The search covers 10 crystals that contain arsenic, and ends when a candidate with a transverse speed of sound of 2.801 km/s, within 0.040 km/s, is found. Each PET-MAD-S 1.6+D3(BJ) calculation is done in UPET. The candidates and their volume per atom, taken from earlier calculations, are shown below.

| candidate | structure | volume per atom (Å³) |
|---|---|---|
| In3SbAsP | P3m1 | 29.062 |
| AlGa3In3As7 | R3m | 24.843 |
| Ga4InAs5 | I-4 | 23.477 |
| In10SbAsP8 | Pm | 26.417 |
| AlIn4As5 | R3m | 26.853 |
| Al4SbAs3 | Amm2 | 24.145 |
| Ga4SbAsP2 | I-4 | 22.426 |
| GaInAs2 | P-4m2 | 25.164 |
| CsRb4Ca2As3 | I4/mmm | 35.798 |
| Li6SbAs | P4/nmm | 15.211 |

In earlier results for crystals that contain arsenic, those with a larger volume per atom have mostly had a lower transverse speed of sound. This trend, which holds for crystals that contain arsenic, is used to guide the choice.

The first candidate is Li6SbAs, with a transverse speed of sound of 3.162 km/s. This is too high, so a crystal with a larger volume per atom is tried next: Ga4SbAsP2, whose volume per atom is 22.426 Å³. It gives 2.922 km/s. Drawing a straight line through the two latest results gives a volume per atom of about 26.064 Å³. In10SbAsP8, with 26.417 Å³, is the nearest of those remaining and gives 2.352 km/s. A straight line through the last two results puts the target at a volume per atom of about 23.273 Å³. Of the candidates left, Ga4InAs5 comes nearest (23.477 Å³), and it gives 2.624 km/s. Search closed after four runs. On the evidence gathered, the wanted volume per atom should lie between 22.426 Å³ and 23.477 Å³. None of the candidates not yet calculated falls in that window. Of those calculated, Ga4SbAsP2 came nearest, at 2.922 km/s.